### Crystals that contain mercury: selection of a crystal with a given minimum direct gap

Among 9 crystals that contain mercury, a crystal with a minimum direct gap of 0.7 eV ± 0.1 eV is sought. Candidates are calculated one after another using VASP 6.6.1 at the HSE06+D3(BJ) level. Prior to these calculations, the structures had been relaxed using PBE.

Known values of the mean atomic mass for all candidates are given in the following table.

```
candidate,mean atomic mass (u)
ZnCdHgTe3 (P3m1),126.9
Mg3ZnHg2Se6 (P3m1),84.4
Mg3ZnHg2S6 (P3m1),61.0
CsHgF3 (cubic perovskite),78.1
HgSiPN (P3m1),68.4
Mg3ZnHg2Te6 (P3m1),108.8
Be2CdHgSe4 (P3m1),80.9
CdHgTeSe (R3m),129.9
CdHgC2O6 (R-3),43.3
```

Among crystals that contain mercury, a higher mean atomic mass has mostly been found together with a smaller minimum direct gap in earlier results, and the search is guided accordingly.

A first calculation for Be2CdHgSe4 gave a minimum direct gap of 1.5 eV. Since the value was above the target, Mg3ZnHg2Te6 was tried next, with a higher mean atomic mass of 108.8 u. The result was 1.1 eV. As the last result is too high, ZnCdHgTe3, with a higher mean atomic mass (126.9 u), was calculated next and gave 0.7 eV. This crystal reproduces 0.7 eV within the tolerance and is therefore the one that was looked for.